The task is to find which of 8 single layers reaches an electron affinity of 5.341 eV ±0.040 eV. Candidates are run one by one with vdW-DF-C09 in SIESTA 5.4.2. All structures had been relaxed with PBEsol before these runs.

The band gap of every candidate is already known from previous calculations:

| candidate | band gap (eV) |
|---|---|
| Zr2TiSnS8 | 0.6 |
| Hf2TiSnS8 | 0.6 |
| Bi4Sb2S9 | 0.7 |
| ZrHfTiSnS8 | 0.6 |
| Bi4Sb2Te6S3 | 0.8 |
| Bi4Sb2Te9 | 0.9 |
| Bi4Sb2Te2S7 | 1.0 |
| Bi4Sb2Te4S5 | 0.6 |

Among single layers, those with a larger band gap have mostly had a smaller electron affinity in earlier results. That guides which candidate to try.

First candidate Hf2TiSnS8, result 5.615 eV.

Too high. A larger band gap should help, so Bi4Sb2S9 (0.7 eV) comes next and yields 5.346 eV.

That is the one, so no further candidates need to be checked.